**Searching among crystals that contain aluminium for a target mean nearest-neighbour distance**

We have 12 crystals that contain aluminium and want one with a mean nearest-neighbour distance of 2.783 Å, give or take 0.040 Å. The mean nearest-neighbour distance is obtained from PBE+D3(BJ) calculations in Quantum ESPRESSO 7.5, for one candidate after another. For each candidate the mean atomic mass is known in advance, as shown in the following table.

```
candidate            mean atomic mass (u)
Al6SiGe (P-6m2)                      32.8
Al2B2SbN3 (P3m1)                     29.9
AlSbTe3 (R3m)                       106.3
LiAlSe2 (R-3m)                       48.0
AlAgTe2 (Amm2)                       97.5
Al5InP6 (P31m)                       36.3
Al2SeS (P3m1)                        41.2
BaAlGe (P-6m2)                       79.0
Al3B5N8 (P3m1)                       15.4
Al2GaB3P3N3 (P-62m)                  24.3
AlN (zinc blende)                    20.5
Al2GaBN4 (Cm)                        23.8
```

For crystals that contain aluminium, previous results suggest that the mean nearest-neighbour distance is mostly larger where the mean atomic mass is higher. The choice is guided by this.

We calculate AlN first and obtain 1.895 Å. That is too low, so next we take a crystal with a higher mean atomic mass: AlAgTe2, whose mean atomic mass is 97.5 u. It gives 2.771 Å. That matches 2.783 Å within the tolerance, so this crystal is the one sought, found after two runs.